**The strain along [110] under uniaxial stress at which Ba2ZrTiO6 (Fm-3m) reaches a target mean nearest-neighbour distance**

For Ba2ZrTiO6 (Fm-3m), we search for the strain along [110] under uniaxial stress that gives a mean nearest-neighbour distance of 2.1649 Å within 0.0007 Å. The calculations use rigid-ion Morse in LAMMPS 22 Jul 2025. Only the settings -1.5, -1, -0.5 and 0 % are open to calculation.

At 0 %, the first run yields 2.1796 Å.

So far the result is too high, and stretching a crystal usually moves its atoms apart. The search therefore continues with −0.5 % and obtains 2.1747 Å.

A straight line through the last two runs reaches the target at about −1.50 %. The nearest available setting is −1.5 %, and it gives 2.1653 Å.

The value falls within the tolerance, and the search concludes here.